Calculations with r2SCAN in VASP are used to identify which of 15 crystals that contain arsenic has an effective hole mass of 0.080 mₑ, to within 0.020 mₑ. They are done one candidate at a time. Values of the band gap from earlier calculations are available for all candidates and are listed below.

| candidate | structure | band gap (eV) |
|---|---|---|
| Al5GaAs6 | P3m1 | 1.72 |
| AlIn2As3 | Pm | 0.76 |
| Al3GaSb2As2 | P3m1 | 0.36 |
| Al4SbAs3 | P-43m | 1.08 |
| Ca3AsCl3 | Pm-3m | 2.19 |
| Be2SiGeAs2P2 | P1 | 0.94 |
| AlIn6As6P | Cm | 0.46 |
| Ga4As3P | Cm | 1.17 |
| PbAs2O6 | P-31m | 2.95 |
| Na3Ag3As2 | R-3m | 0.54 |
| In5AsP4 | I-4m2 | 0.81 |
| Be2SiSnSbAs3 | P1 | 0.56 |
| AlGaIn2Sb2As2 | P-4m2 | 0.35 |
| Al3Sb2As | Imm2 | 1.33 |
| K4Ag2AsP | Amm2 | 1.46 |

Since earlier results for crystals that contain arsenic show that a larger band gap mostly comes with a larger effective hole mass, the candidates are chosen with this in mind.

Starting with Al5GaAs6, the effective hole mass is found to be 0.248 mₑ. The value is above the target, which points to a smaller band gap. Accordingly, K4Ag2AsP (band gap 1.46 eV) is calculated and gives 1.855 mₑ. The calculation for K4Ag2AsP does not follow the rule of thumb, since it moved away from the target. The band gap alone is therefore not decisive, and the search continues. Since the value lies above the target, AlGaIn2Sb2As2 follows, with its smaller band gap of 0.35 eV. It yields 0.079 mₑ. This crystal is therefore the one that was sought, and the search ends here.